Calculations with PBEsol in Quantum ESPRESSO were used to find the biaxial strain in the (001) plane at which Al2NiRu (P4/mmm) attains a volume per atom of 12.362 Å³, within 0.020 Å³. Calculations can be performed only at the following settings: -3, -2, -1 and 0 %.

The first run, at 0 %, gave 12.524 Å³.

The result up to this point was too high. This, together with the fact that stretching a crystal usually gives it more volume, led to −2 % being calculated next, and 12.220 Å³ was obtained.

A linear estimate from the last two runs places the target near −1.1 %. The run was made at −1 %, the closest setting available, and gave 12.370 Å³.

This result is within the tolerance, so the search was concluded.